## Locating the share of Mg replaced by Cd at which MgZnSeS (P3m1) reaches the wanted volume per atom

This search fixes the share of Mg replaced by Cd for which MgZnSeS (P3m1) reaches a volume per atom of 23.05 Å³, give or take 0.06 Å³. Calculations: PBE+D3(BJ)+U, VASP 6.6.1. The only settings we can calculate are 0, 33.3, 66.7 and 100 %.

At 100 % the calculation returns 23.51 Å³. Since the first run already uses an extreme setting and its value is too high, the search can only move one way. 66.7 % is next and gives 23.04 Å³. That lies close enough to 23.05 Å³, and the search ends after two runs. Between the runs, interpolation places exactly 23.05 Å³ at roughly 67.4 %.